Among crystals of three elements: finding a crystal with a given band gap

The question was which of 13 crystals of three elements had a band gap of 0.67 eV, within 0.10 eV. We calculated the band gap one candidate at a time, with GLLB-SC in GPAW. The geometries came from an earlier relaxation with PBE+D3(BJ). The mean atomic mass was already known for every candidate. It is listed below.

```
candidate,structure,mean atomic mass (u)
MoTeSe,P-6m2,100.84
HfBrN,Pmmn,90.80
SnSeS,P1,76.58
Ca4BiI5,I4/mmm,100.38
Sn2Se3S,P-3m1,84.40
BiSbTe3,C2/m,142.71
WMoS4,C2/m,68.01
HfSn2S6,C2/m,67.59
Mo2TeSe3,Pmc2_1,92.74
BiSbS3,R3m,85.38
ZrHf3S8,P2/m,73.60
Mo2TeSe3,P3m1,92.74
Mg2CdCl6,C2/m,41.52
```

For crystals of three elements, earlier data linked mean atomic mass and band gap. A higher mean atomic mass mostly came with a smaller band gap. That guided which candidate we tried.

First came Mo2TeSe3 (P3m1). Its band gap was 0.94 eV. Above the target. A crystal with a higher mean atomic mass was needed. We took MoTeSe (100.84 u), which gave 0.68 eV. That was within the tolerance, so this crystal was the one sought. No more crystals were tried.